The biaxial strain in the plane normal to [001] required for a set pressure in WS2 (P6_3/mmc)

For WS2 (P6_3/mmc), the pressure depends on the biaxial strain in the plane normal to [001]. Using PBEsol in the unnamed plane-wave code, we search for the biaxial strain in the plane normal to [001] that gives 4.3 GPa, within 0.3 GPa. Consider only -3, -2.4, -1.8, -1.2 and −0.6 %, since runs at any other setting are not possible here.

We begin at −2.4 % and obtain 5.8 GPa. The current result is too high. It is known that stretching a crystal lowers the pressure in it. The search therefore moves to −1.2 %, which gives 2.8 GPa.

The line through the two most recent results meets the target at roughly −1.80 %. Rounded to an available setting, this is −1.8 %, giving 4.2 GPa. The tolerance is satisfied, and the search is complete.

All runs are tabulated below in the order performed.

| strain (%) | pressure (GPa) |
|---|---|
| −2.4 | 5.8 |
| −1.2 | 2.8 |
| −1.8 | 4.2 |